The question is this. At which strain along [110] under uniaxial stress does the volume per atom of TaNbC2 (P4/mmm) reach 11.272 Å³, within 0.008 Å³? We answer it with calculations using PET-OMat-S in UPET. The available settings are limited to -0.75, 0, +0.75 and +1.5 %. Other settings cannot be computed.

The first run, at +1.5 %, gives 11.436 Å³. Here the result is too high. Since stretching a crystal usually gives it more volume, we can tell where to look rather than guess. The next run uses +0.75 %, and it yields 11.381 Å³.

A linear estimate from the last two runs puts the target at about -0.74 %. The closest setting we can use is -0.75 %, and it gives 11.274 Å³. This meets the target of 11.272 Å³ within the tolerance. The search took three runs.